A wanted minimum direct gap among crystals that contain indium: search notes

Question: which of the 9 crystals that contain indium has a minimum direct gap of 2.5 eV, within 0.1 eV? I calculate the minimum direct gap with r2SCAN in VASP, one candidate at a time. I did not relax the structures with the method used for these numbers. They were relaxed with PBEsol first. The mean atomic mass is already known for every candidate:

| candidate | mean atomic mass (u) |
|---|---|
| AlInCu2O4 (P2/m) | 41.6 |
| YAl3In2N6 (Cm) | 40.3 |
| Al5InAg6O12 (P-31m) | 45.4 |
| TiZnIn2N4 (P-6m2) | 49.9 |
| ScAlInN3 (C2/m) | 38.1 |
| AlIn2N3 (Cm) | 49.8 |
| Al2In3P5 (I-4m2) | 55.3 |
| Y2Sc2GaInN6 (C2) | 44.7 |
| Al4InAs2P3 (Imm2) | 46.6 |

Earlier results for crystals that contain indium show that those with a higher mean atomic mass mostly have a smaller minimum direct gap. I use this to choose the next candidate.

First candidate: Al4InAs2P3. Its minimum direct gap comes out as 1.7 eV. That is below the target. I move to a lower mean atomic mass and take ScAlInN3 (38.1 u), which gives 2.5 eV. That is the one. I stop here.